This entry searches 10 crystals of four elements for one with a transverse speed of sound of 1.74 km/s, allowing 0.10 km/s. I calculate candidates in turn with PET-OMat-S, using UPET 0.3.1. Earlier calculations provide the mean nearest-neighbour distance for all candidates, listed here.

| candidate | mean nearest-neighbour distance (Å) |
|---|---|
| TiNbCrN3 (P-3m1) | 2.1059 |
| Zn5CdSeS5 (P3m1) | 2.3818 |
| ZnCuTeS (R3m) | 2.3746 |
| MgZrTlAg (F-43m) | 3.0187 |
| CrCuAsI (R3m) | 2.4499 |
| AlSbAsN (P3m1) | 2.1604 |
| MnNiB2P2 (Pm) | 2.0123 |
| Ga3InSb3As (Cm) | 2.6242 |
| MnCoNi2B4 (Pm) | 1.9584 |
| VGaSnC (P3m1) | 2.0987 |

Earlier results for crystals of four elements show that those with a larger mean nearest-neighbour distance mostly have a lower transverse speed of sound. This guides the choice of the next candidate.

I start with ZnCuTeS, which gives 1.50 km/s.

That is too low, so the next candidate should have a smaller mean nearest-neighbour distance: AlSbAsN, with 2.1604 Å. It gives 1.75 km/s.

So this is the crystal that fits the target of 1.74 km/s. The search ends after two runs.